The question is which biaxial strain in the (010) plane brings the mean nearest-neighbour distance of VReMo2S8 (Pmm2) to 2.383 Å, within 0.001 Å. Calculations with r2SCAN+D3(BJ) in GPAW 26.7.0 answer it. The set of possible settings is limited to -2.4, -1.2, 0, +1.2 and +2.4 %.

The search starts at -2.4 %. The result is 2.353 Å.

So far the result is too low. Since stretching a crystal usually moves its atoms apart, the next setting is -1.2 %. It gave 2.359 Å.

Fitting a straight line to the last two points puts the target at about +3.6 %. The run at +2.4 %, the nearest option, gives 2.383 Å.

The result lies within the tolerance. No further runs are needed.

The runs are collected below. They are listed in the order they were carried out.

| strain (%) | mean nearest-neighbour distance (Å) |
|---|---|
| -2.4 | 2.353 |
| -1.2 | 2.359 |
| 2.4 | 2.383 |